Finding the shear strain between [010] and [001] that gives MgSiN2 (Pna2_1) a chosen minimum direct gap

At which shear strain between [010] and [001] does the minimum direct gap of MgSiN2 (Pna2_1) reach 4.743 eV, within 0.006 eV? Calculations with LDA in VASP 6.6.1 answer this. Calculations can be run only at the settings 0, +2.25, +4.5 and +6.75 %, so the answer has to be taken from among these values.

The first run, at +4.5 %, gives 4.682 eV. The value is below the target, and a single run does not show which way to go. A second run at +2.25 % gives 4.727 eV.

The value moved toward the target without reaching it. Going further, to 0 %, gives 4.742 eV. Since this falls within the tolerance, the search is complete after three runs.

The runs described so far are gathered below, listed in the order in which they were performed.

<table>
<tr><th>strain (%)</th><th>minimum direct gap (eV)</th></tr>
<tr><td>4.5</td><td>4.682</td></tr>
<tr><td>2.25</td><td>4.727</td></tr>
<tr><td>0</td><td>4.742</td></tr>
</table>